Which of the crystals that contain nickel has the wanted density

Task: among 14 crystals that contain nickel, find one with a density of 7.3 g/cm³, within 0.1 g/cm³. Each candidate is calculated in turn with PBEsol in VASP. The candidates and their known mean atomic mass are listed here.

```
candidate           mean atomic mass (u)
AlNi2 (P-3m1)                       48.1
AlNi4Bi (Cmmm)                      78.5
Zn15Ni4 (P-1)                       64.0
YNi2B2C (I4/mmm)                    40.0
Ni2Ge (Pnma)                        63.3
NiGe (P4/mmm)                       65.7
Ni3Si (Cu3Au type)                  51.0
NiGe3 (Cu3Au type)                  69.1
LaNi2As2 (I4/mmm)                   81.2
TiNi (P4/nmm)                       53.3
AlNi3 (R-3m)                        50.8
NiCl3 (P6_3/mcm)                    41.3
YAlNi (P-62m)                       58.2
Ni11Si4 (P1)                        50.5
```

Earlier results for crystals that contain nickel show that a higher mean atomic mass mostly goes with a higher density. We use this to choose. First candidate: NiCl3. Result: 3.1 g/cm³. That is too low. So a crystal with a higher mean atomic mass is next: NiGe3, with 69.1 u. It gives 7.3 g/cm³. This crystal matches the target. The search ends.